Which strain along [1-100] under uniaxial stress puts the minimum direct gap of AlGaO3 (R3c) at 4.74 eV, within 0.01 eV? Calculations with r2SCAN in the unnamed code settle it. The structures were relaxed with PBEsol beforehand. Runs are only available at -1, -0.5, 0, +0.5 and +1 %.

At 0 % the result is 4.80 eV. Too high. With one point the direction is unclear, so a second run at +0.5 % gives 4.77 eV. The last two runs, joined by a straight line, put the target near +1.00 %. The closest available, +1 %, gives 4.74 eV. That is within the tolerance, so the search stops here.